**Target minimum direct gap in crystals that contain sodium**

We calculate the minimum direct gap of 15 crystals that contain sodium one after the other with PBE in Quantum ESPRESSO, until a value lies within 0.1 eV of 1.8 eV. Crystal structures were taken from earlier PBEsol relaxations. Already available is the mean atomic mass of every candidate, as shown below.

| candidate | mean atomic mass (u) |
|---|---|
| NaBiO3 (R3c) | 56.0 |
| Na4BN2Cl (P4/mmm) | 20.8 |
| NaZr2BiO6 (P4/mmm) | 51.0 |
| NaNbO3 (R-3) | 32.8 |
| NaAgCl2 (P4/mmm) | 50.4 |
| NaInTe2 (I4/mcm) | 98.3 |
| NaLiAl2O4 (C222_1) | 18.5 |
| RbNa2BiI6 (Fm-3m) | 110.2 |
| NaLiNb2O6 (R3) | 31.2 |
| NaNO3 (R-3c) | 17.0 |
| RbNaI2O8 (R-3m) | 40.9 |
| Na3Li2F5 (R-3m) | 17.8 |
| NaIn5S8 (F-43m) | 61.0 |
| Na2CuCl3 (P-3m1) | 36.0 |
| NaAsTeSe (R3m) | 76.1 |

Earlier results show a trend for crystals that contain sodium. Those whose mean atomic mass is higher mostly have a smaller minimum direct gap, and this guides the selection. Candidate 1, NaBiO3, yields 0.5 eV. Since the value is below the target, the next candidate has a lower mean atomic mass: Na2CuCl3 at 36.0 u, giving 1.8 eV. This value matches the target of 1.8 eV within the tolerance, so the search ends with this crystal.